This search concerns TiTaW2Si4 (Pmm2): which share of Si replaced by Zn gives a lattice parameter b of 7.86 Å, within 0.03 Å? Each run is a PBE calculation in VASP 6.6.1. The settings available for the runs are 0, 6.25, 12.5 and 25 %, and no others.

The search opens with a run at 12.5 %, which gives 7.98 Å. That is too high. One run does not show which way to go, so a second run follows at 0 %. It gives 7.75 Å. A linear estimate based on the last two runs gives 6.0 %. Next is 6.25 %, the closest available setting, with a result of 7.87 Å. That result is close enough to the target of 7.86 Å, and we stop after three runs.